Question: which of 14 crystals of space group R-3m that contain oxygen has a minimum direct gap of 3.389 eV, within 0.100 eV? We calculate the minimum direct gap one candidate at a time, using LDA in GPAW 26.7.0.

The formation energy of every candidate is already known from earlier calculations. Here they are.

```
candidate  formation energy (eV/atom)
B6O                           −0.8011
SrCaO2                        −3.1681
KLaO2                         −2.9164
RbKSn2O3                      −1.6722
Ba2SO                         −2.4243
NiO2                          −0.9686
LiGaO2                        −2.2793
KYO2                          −3.1219
LuOF                          −4.1170
AlAuO2                        −2.1576
KInO2                         −1.5729
Zr3SiO8                       −3.4987
SrCdO2                        −2.1562
K2TaNbO6                      −2.9866
```

We pick candidates using earlier results for crystals of space group R-3m that contain oxygen. In that group, a higher formation energy mostly means a smaller minimum direct gap.

The search begins with RbKSn2O3, which gives 0.812 eV. The result is below the target. The next candidate should have a lower formation energy. We take Zr3SiO8, whose formation energy is −3.4987 eV/atom, and get 3.405 eV. This crystal meets the target of 3.389 eV within the tolerance. We stop here, after two runs.